### A wanted density for SiO2 (P3_221): finding the right biaxial strain in the (10-10) plane

Here it is shown how the biaxial strain in the (10-10) plane can be found at which the density of SiO2 (P3_221) equals 2.48 g/cm³ to within 0.01 g/cm³. Each run is a calculation with PBE in GPAW. Calculations can be run only at the following settings: -1.2, 0, +1.2 and +2.4 %.

The search is started at +2.4 %, where 2.37 g/cm³ is obtained. A value that is too low has been obtained. As stretching a crystal usually lowers its density, the next run is made at 0 %. This run yields 2.48 g/cm³. The difference from the target, 2.48 g/cm³, is now within the tolerance, so the search can be ended.